**Biaxial strain in the (001) plane required for a target band gap in KMgF3 (cubic perovskite)**

For KMgF3 (cubic perovskite), the biaxial strain in the (001) plane giving a band gap of 6.988 eV, within 0.020 eV, was sought. The runs used WC in PySCF 2.15.1. The calculations used structures previously relaxed with PBEsol. Runs were available for 0, +1, +2 and +3 %, and only for these.

The run at 0 % came first and yielded 7.107 eV.

The first run used a setting at one end of the range and gave a value that was too high. The search therefore moved to the only side left and tried +1 %, which gave 6.997 eV. This was within the tolerance, and the search ended after two runs.